For Nb2WMoSe8 (Pmm2), the task is to tune the strain along [001] under uniaxial stress until the volume per atom is 21.038 Å³, within 0.020 Å³. Each setting is calculated with r2SCAN+D3(BJ) in VASP. The setup allows runs at -2.25, -1.5, -0.75 and 0 % only, and nothing in between.

The search begins at 0 %, with a result of 21.234 Å³. Our current value was too high. Physics helps here: stretching a crystal usually gives it more volume. That fixes the side of the next setting, -1.5 %, and the run there gave 21.032 Å³. That meets the target of 21.038 Å³ within the tolerance, which ends the search after two runs.